**Screening crystals that contain molybdenum for a given mean nearest-neighbour distance**

This section searches 12 crystals that contain molybdenum for a mean nearest-neighbour distance of 1.998 Å within 0.030 Å, calculating one candidate after another with LAK in VASP 6.6.1. The following table gives the known mean atomic mass of all candidates.

\begin{tabular}{lr}
\hline
candidate & mean atomic mass (u) \\
\hline
Nb2WMoO10 (P-4m2) & 45 \\
NbMo2N3 (P-6) & 54 \\
WMoSi2Ge2 (Cmmm) & 80 \\
HfCdMoO6 (P312) & 54 \\
CrWMo2N4 (P-3m1) & 60 \\
MoB2 (I4\_1/amd) & 39 \\
Ba2WMoO6 (Fm-3m) & 65 \\
CoRu5Mo2 (Amm2) & 95 \\
TiMoC2 (R-3m) & 42 \\
Sr2MoO4 (I4/mmm) & 48 \\
WMoO6 (Fm-3m) & 47 \\
Ga2Mo3 (P4/mbm) & 85 \\
\hline
\end{tabular}

The choice is guided by earlier results for crystals that contain molybdenum, in which a higher mean atomic mass was mostly accompanied by a larger mean nearest-neighbour distance. CoRu5Mo2 is calculated first. Its mean nearest-neighbour distance is 2.672 Å. The value is above the target, which calls for a lower mean atomic mass. NbMo2N3, at 54 u, gives 2.051 Å. Too high. Next: Sr2MoO4, with a lower mean atomic mass (48 u). Result: 2.155 Å. For Sr2MoO4 the value departs from the target against the expected trend. Factors other than the mean atomic mass evidently contribute, and the search proceeds. Since the value lies above the target, MoB2 is chosen for its lower mean atomic mass of 39 u. It yields 1.990 Å. This is the crystal sought. The search is complete after four runs.